For Si (diamond), which share of Si replaced by P gives a lattice parameter a of 5.444 Å, within 0.001 Å? We answer this with calculations in UPET 0.3.1, using PET-MAD-S 1.6. Calculations can be run only at the following settings: 0, 1.85, 3.12 and 6.25 %.

We begin at 1.85 %, which gives 5.437 Å. This is below the target. With only one result, the direction is not yet known, so a second run at 6.25 % is needed. It yields 5.422 Å. Since the last step took us the wrong way, the next run is on the other side, at 0 %. It yields 5.445 Å. At 0 %, with 5.445 Å, the target of 5.444 Å is met. This took three runs.